Objective: the biaxial strain in the (11-20) plane at which HfNi2Sb (P6_3/mmc) has a mean nearest-neighbour distance of 2.5966 Å, to within 0.0020 Å. Method: MACE-MPA-0 as implemented in MACE 0.3.16. Calculations are available only at the following settings: -1.5, 0, +1.5 and +3 %.

The search starts at 0 %, giving 2.5836 Å. It is known that stretching a crystal usually moves its atoms apart. As the value so far is too low, the search moves to +1.5 %, which gives 2.5912 Å.

A linear fit to the two most recent results places the target near +2.6 %. At +3 %, the nearest setting available, the result is 2.5960 Å. This lies within the tolerance, and the search ends.